Among 12 crystals of space group Amm2, we look for a longitudinal speed of sound of 7.113 km/s within 0.100 km/s, calculating one candidate after another with rigid-ion Morse in LAMMPS.

Earlier calculations give the volume per atom of each candidate:

```
candidate	volume per atom (Å³)
MgZnSn4O10	12.93
MgZnGe4O10	10.70
MgGeSnO5	11.81
BaCaSn2O6	13.50
Ba3SrZr2O8	16.76
BaCaZr2O6	14.44
ZrTiAl4O10	10.69
BaSiO3	13.36
Li8SiGeO8	9.52
ZnSiO3	12.66
Ba3SrSn2O8	16.05
BaSrZn2O4	14.73
```

The choice is guided by earlier results for crystals of space group Amm2: where the volume per atom is larger, the longitudinal speed of sound is mostly lower. The first candidate is BaSiO3, and its longitudinal speed of sound comes out as 5.464 km/s. Too low. The next choice is ZrTiAl4O10, whose volume per atom of 10.69 Å³ is smaller, and its result is 8.830 km/s. Linear estimate from the last two results: a volume per atom of about 12.05 Å³. The nearest remaining candidate, MgGeSnO5 at 11.81 Å³, gives 7.260 km/s. From the last two results, a linear estimate points to a volume per atom of roughly 11.91 Å³. Among those left, ZnSiO3 is closest with 12.66 Å³. It returns 7.155 km/s. This crystal falls within the tolerance and is therefore the match. The search took four runs.